## Biaxial strain in the (0001) plane as a handle on the minimum direct gap of AlN (wurtzite)

Using LDA in SIESTA, we vary the biaxial strain in the (0001) plane for AlN (wurtzite) until its minimum direct gap comes to 4.603 eV, within 0.020 eV. Only the settings -1.5, -1, -0.5 and 0 % are available for runs.

We start at -1 % and obtain 4.838 eV.

This is too high, and one run does not tell us which way to go. A second run at 0 % gives 4.612 eV.

The result lies within the tolerance, and the search is done after two runs.